Which pressure gives CdPbS2 (P4/mmm) the wanted minimum optical phonon frequency

At which pressure does CdPbS2 (P4/mmm) have a minimum optical phonon frequency of 39.2 cm⁻¹, within 1.0 cm⁻¹? The calculations below, done with PET-MAD-S 1.6 in UPET, answer this. The available settings for runs are 0, 2, 4 and 6 GPa, and no others.

The first setting is 0 GPa. The result is 18.7 cm⁻¹. With the first run at the limit of the range giving a value that was too low, every remaining setting lies on one side of it. Next in line was 4 GPa, which gave 43.4 cm⁻¹. The target lies between the results at 0 GPa and 4 GPa, so the next run is at 2 GPa, between them. It gives 38.8 cm⁻¹. This meets the target of 39.2 cm⁻¹ within the tolerance, and the search stops after three runs. Exactly 39.2 cm⁻¹ would correspond to about 2.17 GPa, by interpolation between the runs.